# Matching a wanted formation energy within crystals of space group Cm

Question: which of 10 crystals of space group Cm has a formation energy of −0.3577 eV/atom, within 0.0800 eV/atom? The formation energy is calculated one candidate at a time with MACE-MPA-0 in MACE.

Known volumes per atom of the candidates, from earlier calculations:

\begin{tabular}{lr}
\hline
candidate & volume per atom (Å³) \\
\hline
HfCd2SiO6 & 11.48 \\
ZnCdSn2O6 & 13.58 \\
GaAl3N4 & 10.94 \\
ZnBe3TeSe2S & 19.61 \\
Nb2O5 & 13.55 \\
AlIn2As2P & 26.32 \\
AlGa2PN2 & 14.09 \\
Al2Ga2AsP2N & 18.38 \\
Y2ScBN4 & 17.56 \\
CoNiSnS4 & 18.62 \\
\hline
\end{tabular}

The choice of candidates follows a trend seen earlier for crystals of space group Cm. Those with a larger volume per atom mostly have a higher formation energy. The search starts at AlGa2PN2, which gives a formation energy of −0.5117 eV/atom. Below target. Next is Y2ScBN4, with a larger volume per atom of 17.56 Å³: −1.3146 eV/atom. Y2ScBN4 went the wrong way despite its volume per atom, so the volume per atom alone does not decide. Continuing. To bring the value up, ZnBe3TeSe2S is chosen for its larger volume per atom (19.61 Å³). Result: −0.6587 eV/atom. The result is too low. Moving to a larger volume per atom, AlIn2As2P at 26.32 Å³ gives −0.3345 eV/atom. The result is close enough to −0.3577 eV/atom, and the search ends with this crystal.